## Searching crystals of the ReO3 type for a target maximum zone-centre phonon frequency without LO shift

We are looking among 13 crystals of the ReO3 type for one with a maximum zone-centre phonon frequency without LO shift of 389 cm⁻¹, give or take 10 cm⁻¹. Candidates are calculated one by one with PBEsol in VASP.

Earlier calculations give the following mean nearest-neighbour distance for each candidate.

```
candidate  mean nearest-neighbour distance (Å)
YF3                                       2.17
LuF3                                      2.13
InF3                                      2.07
MoO3                                      1.90
WO3                                       1.90
Na3N                                      2.35
WSe3                                      2.44
AlF3                                      1.80
ReO3                                      1.88
Li3N                                      1.93
Cu3N                                      1.88
Au3N                                      2.12
ScF3                                      2.01
```

Among crystals of the ReO3 type, those with a larger mean nearest-neighbour distance mostly have a lower maximum zone-centre phonon frequency without LO shift, judging by earlier results. That shapes which candidate we try.

Starting with ReO3, we get a maximum zone-centre phonon frequency without LO shift of 719 cm⁻¹. That is too high, so we move to a crystal with a larger mean nearest-neighbour distance: Na3N, at 2.35 Å. It gives 382 cm⁻¹. That matches the target of 389 cm⁻¹, and the search ends with this crystal.